**Screening crystals of four elements for a target mean nearest-neighbour distance**

The question is which of 11 crystals of four elements has a mean nearest-neighbour distance of 2.015 Å, within 0.040 Å. The mean nearest-neighbour distance is calculated for one candidate at a time with SevenNet-l3i5 in SevenNet 0.13.0. Each candidate's mean atomic mass, known beforehand, appears in the table below.

```
candidate    structure  mean atomic mass (u)
Mg2Cd2TeSe3       Pmm2                 79.74
Ba2HfPbO6        Fm-3m                 75.63
ZnPbTeSe           R3m                119.79
Na3CaLuSe4       P-43m                 66.66
SiGeSn2O8         Cmm2                 38.84
Na3PN2O6          Imm2                 18.66
In4AsP2N           R3m                 76.27
Y2ScAlO6            R3                 34.57
ZrAl2PbO6        I-42m                 44.84
HfNbCN            P2/m                 74.35
HfSi2GeO8        I-4m2                 36.27
```

Guiding the choice is a trend seen in earlier results for crystals of four elements, where a higher mean atomic mass mostly goes with a larger mean nearest-neighbour distance. The first candidate is HfSi2GeO8, with a mean nearest-neighbour distance of 1.708 Å. Since the result is below the target, the next candidate has a higher mean atomic mass. The choice is Na3CaLuSe4 (66.66 u), which gives 2.786 Å. A straight line through the last two results puts the target at a mean atomic mass of about 44.92 u. Of those left, ZrAl2PbO6 comes nearest (44.84 u), and it gives 2.015 Å. That value lies close enough to 2.015 Å, and this crystal ends the search after three runs.